The elastic constant C12 is to be calculated with PBEsol in VASP, one crystal at a time, until one of 10 crystals that contain scandium is found with a value of 96.9 GPa, within 4.0 GPa. The following values of volume per atom come from earlier calculations on the candidates.

| candidate | volume per atom (Å³) |
|---|---|
| YSc2N3 (I4/mmm) | 12.319 |
| ScAl2BiO6 (R3) | 10.379 |
| ScAlIn2O6 (P4/mmm) | 11.449 |
| Sc3GaPb (Pm-3m) | 25.012 |
| Sc2CuAgS4 (I-42m) | 21.627 |
| ScAlCu2 (Heusler) | 14.421 |
| Sc2AsO (R-3m) | 15.030 |
| ScInO3 (R32) | 12.214 |
| ScInPd2 (Heusler) | 17.064 |
| Sc2GeTe (R-3m) | 22.470 |

For crystals that contain scandium, earlier results suggest that the volume per atom and the elastic constant C12 mostly move in opposite directions. Candidates with a larger volume per atom are therefore expected to have a lower elastic constant C12.

Candidate 1 is Sc2CuAgS4, giving 77.2 GPa. The value is too low. We move to a smaller volume per atom and take Sc2AsO (15.030 Å³), which gives 83.1 GPa. The result lies below the target, which points to a smaller volume per atom. The next candidate is ScAlCu2, with 14.421 Å³, and it gives 95.8 GPa. The result matches the target of 96.9 GPa within the tolerance, and this crystal is the one sought. The search ends after three runs.